Strain along [110] under uniaxial stress required for a given band gap of ScInN2 (P4/mmm)

For ScInN2 (P4/mmm), the strain along [110] under uniaxial stress is varied until the band gap equals 0.39 eV within 0.01 eV. Each run uses PBE in Elk 10.4.9. The available settings are restricted to 0, +1.2, +2.4 and +3.6 %.

A first calculation at 0 % gives 0.45 eV.

The first run used the outermost setting and gave a value that is too high. Only settings on one side remain, so the next run uses +1.2 %. It gives 0.39 eV.

This is within the tolerance of the target, and the search stops after two runs.